At what strain along [0001] under uniaxial stress does Zn3GaInO6 (R3m) get a density of 5.91 g/cm³, within 0.01 g/cm³? Calculations with PBE in VASP 6.6.1 answer that. Keep in mind that calculations could only be done for -3, -1.5, 0, +1.5 and +3 %.

A first run at 0 % yields 5.85 g/cm³. The value so far is too low. Since stretching a crystal usually lowers its density, the next setting to try is −1.5 %, which gave 5.88 g/cm³.

The last two results, joined by a straight line, hit the target at roughly −3.0 %. So next is −3 %, giving 5.91 g/cm³. With that, the target is met within tolerance and no further runs are needed.